The biaxial strain in the (0001) plane at which AlN (wurtzite) has a volume per atom of 10.57 Å³ (tolerance 0.03 Å³) is determined from a series of PBE calculations with SIESTA 5.4.2. Calculations are available only at -2, -1, 0, +1 and +2 %.

The search begins at 0 % with a result of 10.71 Å³.

It is known that stretching a crystal usually gives it more volume. As the value so far is too high, the search continued with −1 %. The result was 10.55 Å³.

The deviation from the target 10.57 Å³ is within the tolerance, so the search stops here.